# What thickness of a film with (11-20) faces gives GaBAs2 (R3m) the wanted mean nearest-neighbour distance

I search for the thickness of a film with (11-20) faces that gives GaBAs2 (R3m) a mean nearest-neighbour distance of 2.176 Å (tolerance 0.002 Å), calculating with PBE in GPAW 26.7.0. The settings available to me are 3.7, 7.5, 11.2 and 14.9 Å, and no others.

The first setting I try is 3.7 Å. Result: 2.116 Å. With the first run at an end of the range and its value too low, only settings on one side remain. I tried 7.5 Å and got 2.167 Å. Closer, but not there yet. I go on to 14.9 Å, which gives 2.177 Å. That is inside the tolerance, and I need no further runs.